I wanted to find the strain along [001] under uniaxial stress at which GaIn2BiSb2 (Imm2) has a volume per atom of 33.245 Å³ (tolerance 0.020 Å³), so I ran GPAW 26.7.0 with PBEsol at several settings. Runs are possible only at -4.5, -3, -1.5 and 0 %.

At 0 %, the first result was 33.392 Å³.

The last result was too high, and since stretching a crystal usually gives it more volume, -1.5 % was the sensible next setting. That run gave 33.259 Å³.

That falls within the tolerance, so I did not need further runs. It took two runs in all.